**Share of Se replaced by Te as a means of setting the density of GaAg2BSe4 (I-4)**

The question addressed here is what share of Se replaced by Te gives GaAg2BSe4 (I-4) a density of 6.13 g/cm³, allowing a deviation of 0.01 g/cm³. It is answered by calculations with PBEsol in the unnamed code. Runs can be carried out at 0, 25, 50, 75 and 100 % and at no other settings.

The first run, at 50 %, gives 6.16 g/cm³.

The value is too high. To establish which way to move, a further run is made at 0 %, with the result 5.94 g/cm³.

The target lies between the results at 0 % and 50 %, so the next run is at 25 %, which gives 6.13 g/cm³.

The result is within the tolerance, so no further runs are needed. The search required three runs in total.